Among 9 films that contain aluminium, a crystal with an electron affinity of 3.507 eV, within 0.100 eV, was sought. Candidates were calculated one after another using HSE06 in VASP. All structures used here had been relaxed beforehand with PBEsol.

Earlier calculations had already given band gap for every candidate. These values are listed below.

| candidate | crystal structure | film | band gap (eV) |
|---|---|---|---|
| AlIn2Sb2P(010) | Cm | 6.6 Å | 0.857 |
| ScAlN2(11-20) | P3m1 | 8.3 Å | 3.133 |
| YAl2N3(110) | Cmc2_1 | 10.0 Å | 2.926 |
| Al2GaAs3(100) | I-4m2 | 4.0 Å | 2.479 |
| AlSb(110) | zinc blende | 8.7 Å | 1.333 |
| Al5SbAs4(11-20) | R3m | 8.2 Å | 1.533 |
| Al3As2P(100) | I-4m2 | 4.0 Å | 2.671 |
| ScAlInN3(001) | – | 10 Å, Al at the surface | 0.975 |
| Zn7Al7Sb2P5S7(11-20) | – | 13 Å, Sb at the surface | 2.253 |

The choice was guided by earlier results for films that contain aluminium: in most of them, a larger band gap came with a smaller electron affinity. Starting with Al5SbAs4(11-20), the result was 4.051 eV. The value was too high. The search moved to a larger band gap with Zn7Al7Sb2P5S7(11-20) (2.253 eV), which gave 3.741 eV. A straight line through the last two results gave about 2.796 eV for the band gap at the target. The candidate left closest to this was Al3As2P(100), at 2.671 eV, and it gave 3.507 eV. The tolerance was met with this crystal, and the search ended.